This section reports on a search among 16 crystals of space group Cmmm for one with a density of 6.06 g/cm³, with a tolerance of 0.40 g/cm³. Each candidate is calculated in turn with PBEsol in VASP.

The search can draw on the mean atomic mass, which is known for each candidate and listed below.

```
candidate    mean atomic mass (u)
W2SeS6O3                     57.3
Sr3HfSn2O9                   54.9
ZnPb3Te4                    149.7
TiTaGe2                      93.5
TaRuO4                       57.7
Li6IBrCl4                    32.5
Pb4TeSe3                    149.2
TiNbAl6                      37.8
CuPt3                       162.2
NbFeSe2O2                    56.4
MnPdF4                       39.6
Al8CoNi5Cu2                  43.5
MgAs2O6                      30.0
LaNiCu4                      75.3
Ba3MgSi8                     55.1
Hf2Ag                       155.0
```

The choice among the candidates draws on earlier results for crystals of space group Cmmm, in which those with a higher mean atomic mass mostly also have a higher density.

The first candidate is MgAs2O6, whose density comes out as 5.10 g/cm³. Since the value falls short of the target, the next candidate was chosen with a higher mean atomic mass. This is Al8CoNi5Cu2, at 43.5 u, and the result was 6.05 g/cm³. This crystal is therefore the one sought, and the search is concluded after two runs.